Question: which strain along [010] under uniaxial stress gives BiSCl (Pnma) a band gap of 2.19 eV, within 0.01 eV? It is answered by runs with r2SCAN+rVV10 in VASP 6.6.1. All structures come from an earlier relaxation with PBE+D3(BJ), a different method. Only the following settings are available: -4.5, -3, -1.5 and 0 %.

Starting at 0 %, the result is 2.06 eV.

Result of the first run: too low, at an extreme setting. That leaves the settings on one side only. Next: −3 %, which gives 2.19 eV.

This meets the target: −3 % gives 2.19 eV, after two runs.